**Looking through zinc-doped crystals for a wanted substitution energy**

Search over 10 zinc-doped crystals for a substitution energy of 2.1 eV, to within 0.1 eV. Calculations: PBEsol in VASP, one crystal at a time.

The candidates and their distances to the site's neighbours, known from earlier runs:

| candidate | crystal structure | defect | mean distance to neighbours (Å) |
|---|---|---|---|
| GaAl3N4 | Pm | Zn-doped, cell of 32 atoms | 2.0068 |
| Hf4Co7Ge6 | Im-3m | Zn-doped, cell of 34 atoms | 2.5595 |
| GaP | I-4m2 | Zn-doped, +2.4% biaxial strain in the (001) plane, cell of 32 atoms | 2.3575 |
| La3Al11 | Immm | Zn-doped, cell of 28 atoms | 3.0609 |
| AlGaIn2P4 | P3m1 | Zn-doped, cell of 32 atoms | 2.3763 |
| Al2In3Sb3As2 | R3m | Zn-doped, cell of 30 atoms | 2.5918 |
| MgRh2O4 | spinel | Zn-doped, cell of 28 atoms | 2.0013 |
| Al2InAs3 | P3m1 | Zn-doped, cell of 24 atoms | 2.4573 |
| Al2Ga3As2P3 | R3m | Zn-doped, cell of 30 atoms | 2.4072 |
| In3SbAs2 | Cm | Zn-doped, cell of 24 atoms | 2.5476 |

For zinc-doped crystals, a larger distance to the site's neighbours has mostly gone with a lower substitution energy in earlier results. This guides the choice here.

For Zn-doped La3Al11, taken first, the calculated substitution energy is 0.1 eV.

That is below the target. Moved to a smaller distance to the site's neighbours with Zn-doped Hf4Co7Ge6, at 2.5595 Å. Result: 2.0 eV.

This is the crystal sought (target 2.1 eV). Search stopped after two runs.